Matching a wanted maximum zone-centre phonon frequency without LO shift within a set of crystals of space group Fmm2

Which of 13 crystals of space group Fmm2 has a maximum zone-centre phonon frequency without LO shift of 239.2 cm⁻¹, within 10.0 cm⁻¹? We calculate the maximum zone-centre phonon frequency without LO shift for one candidate at a time, with PET-OMat-S in UPET.

Each candidate's mean atomic mass is known in advance. It is listed below.

| candidate | mean atomic mass (u) |
|---|---|
| FeCo3B2 | 42.38 |
| Cs4Sn3S3 | 98.40 |
| TiTaAl9W | 54.62 |
| MnCoNi2B2 | 42.15 |
| Na3VP2Cl2 | 31.59 |
| Mg2Zn2TeSe3 | 67.99 |
| La3Fe4Ru4B6 | 65.25 |
| Li6Zn2Ir6GeSn | 94.82 |
| TiTaAl9Ni | 44.20 |
| Ga2Tl2Te3Se | 126.25 |
| Mn2Fe2Ni | 56.05 |
| PtIr7 | 192.58 |
| TiTa3Si2 | 107.81 |

Earlier results hold a useful hint for crystals of space group Fmm2. Those with a higher mean atomic mass tend to have a lower maximum zone-centre phonon frequency without LO shift. So the mean atomic mass guides the search. First we calculate Na3VP2Cl2. Its maximum zone-centre phonon frequency without LO shift is 494.0 cm⁻¹. Too high. We need a higher mean atomic mass, so we take Ga2Tl2Te3Se (126.25 u). It gives 233.2 cm⁻¹. The result is close enough to 239.2 cm⁻¹, and the search stops here.